Using PBE+D3(BJ) in GPAW 26.7.0, we search for the strain along [0001] under uniaxial stress at which the uniaxial stress of WMoTe2S2 (P-6m2) lies within 0.070 GPa of -0.396 GPa. In this exercise the calculations can be carried out only at the settings -1, -0.5, +0.5 and +1 %, so the answer must be chosen from among these values.

The first run, at +1 %, gives 0.651 GPa.

At this stage the value is too high. It is known that more stretching needs more tensile stress, and so the setting -0.5 % should bring the value closer to the target. The run gives -0.366 GPa. This is within the tolerance of the target, so the search ends here.